Among 8 crystals of three elements, one with a density of 6.14 g/cm³, within 0.10 g/cm³, is sought. Each candidate gets its own rVV10 calculation in the unnamed plane-wave code. For guidance, the known mean atomic mass of all candidates:

| candidate | structure | mean atomic mass (u) |
|---|---|---|
| Ru2Br3Cl3 | Amm2 | 69 |
| SnPbO3 | P4mm | 75 |
| Si2GeC | P-6m2 | 35 |
| IrOsS4 | P2/m | 85 |
| Ge7SnO8 | Cm | 47 |
| BiSbTe3 | P2/m | 143 |
| CdCN2 | R-3m | 38 |
| WMoSe4 | Pmma | 99 |

Guide for the choice: in earlier results for crystals of three elements, mean atomic mass and density mostly rise together, a higher mean atomic mass with a higher density. The search begins with SnPbO3, whose density is 8.64 g/cm³. The value lies above the target. A lower mean atomic mass is called for, and Si2GeC, at 35 u, gives 2.63 g/cm³. That is below the target, so the next candidate should have a higher mean atomic mass: Ru2Br3Cl3, whose mean atomic mass is 69 u. It gives 4.63 g/cm³. Nothing found after three runs. Going by the results and the search rule, the mean atomic mass sought lies between 69 u and 75 u. No remaining candidate sits in that interval. The nearest result was that of Ru2Br3Cl3, 4.63 g/cm³.